Using PBEsol in VASP 6.6.1, we look for the pressure at which GaIn3Pt2 (P-4m2) reaches a lattice parameter c of 6.21 Å, allowing 0.01 Å either way. The available settings are 0, 1.5, 3 and 4.5 GPa, and no others can be run.

At 0 GPa, the first calculation gives 6.29 Å. Running 3 GPa next gives 6.23 Å. The choice of side comes from the fact that pressure usually shortens the lattice parameters, and the value before it was too high. The last two runs, joined by a straight line, point to about 4.0 GPa. So we take 4.5 GPa, the closest available setting, which gives 6.21 Å. The target of 6.21 Å is met within the tolerance, and the search ends here.